We ask at which pressure the minimum direct gap of ZnAg2SnS4 (I-42m) reaches 0.31 eV, within 0.01 eV, and answer with PBEsol calculations in GPAW 26.7.0. The structures come from a prior relaxation with HSE06. Runs are available at 0, 1.5, 3, 4.5 and 6 GPa and at no other setting.

Our first run uses 4.5 GPa and returns 0.34 eV. Too high so far. Lacking a direction from a single run, we calculate at 6 GPa and obtain 0.37 eV.

The last two runs define a straight line that hits the target at about 3.0 GPa. We calculate at the nearest available setting, 3 GPa, which gives 0.31 eV. This falls inside the tolerance, and no further run is needed.